This search covers 13 crystals that contain silicon. The target is a minimum direct gap of 3.917 eV, within 0.200 eV, calculated with r2SCAN+rVV10 in the unnamed plane-wave code for one candidate at a time. Values of formation energy from prior calculations are available for all candidates:

```
candidate      structure  formation energy (eV/atom)
SiSnPb2O8           Cmm2                       -1.64
Y2TiSiO7              Cm                       -3.60
SiC2                P3m1                        0.21
Si3CO8              P3m1                       -2.35
TiSi3O8             P3m1                       -3.02
Cd4SiGeSn2O12        R-3                       -1.80
CdSiO3               R-3                       -2.28
SiSnPb2P4            I-4                        0.02
SiCO4               Cmmm                       -1.05
HfSi2GeO8           Pmm2                       -2.52
Y2Si2O7             C2/m                       -3.56
Sr2SiN2Cl2          C2/m                       -1.66
SiPbN2              P3m1                       -0.27
```

Among crystals that contain silicon, a higher formation energy has in earlier results mostly gone with a smaller minimum direct gap. The search makes use of this. For the first candidate, Sr2SiN2Cl2, the minimum direct gap is found to be 3.585 eV. As the value is below the target, Cd4SiGeSn2O12 is tried next, having a lower formation energy (-1.80 eV/atom). It yields 1.922 eV. The result for Cd4SiGeSn2O12 does not follow the rule of thumb and lies further from the target. Factors other than the formation energy must matter, so the search is continued. Since the result is too low, Y2Si2O7 is chosen next for its lower formation energy of -3.56 eV/atom. The result is 5.371 eV. By a linear estimate from the last two results, the target corresponds to a formation energy of about -2.82 eV/atom. The nearest remaining candidate is TiSi3O8, at -3.02 eV/atom. It gives 4.870 eV. A linear estimate places the target at a formation energy of about -1.99 eV/atom. Among the remaining candidates, CdSiO3 is nearest with -2.28 eV/atom, and its result is 3.287 eV. Drawing a straight line through the two latest results gives a formation energy of about -2.57 eV/atom. HfSi2GeO8, with -2.52 eV/atom, is closest among those left and yields 3.928 eV. This lies within the tolerance of the target, and the crystal is the one looked for. The search ends after six runs.